**Biaxial strain in the (11-20) plane as a control on the Fermi velocity of ZrMoN2 (P-3m1)**

Calculations with PBE in VASP 6.6.1 are used to determine the biaxial strain in the (11-20) plane at which ZrMoN2 (P-3m1) has a Fermi velocity of 3.359 ×10⁵ m/s, to within 0.006 ×10⁵ m/s. Calculations are available only at the following settings: 0, +0.5, +1 and +1.5 %.

A first calculation at 0 % gives a value of 3.484 ×10⁵ m/s. A value that is too high at the very end of the range leaves only one direction open. The search accordingly moves to +0.5 %, where the result is 3.464 ×10⁵ m/s. The change was in the right direction but too small, so we go on to +1.5 % and obtain 3.355 ×10⁵ m/s. This meets the target of 3.359 ×10⁵ m/s within the tolerance, which concludes the search after three runs.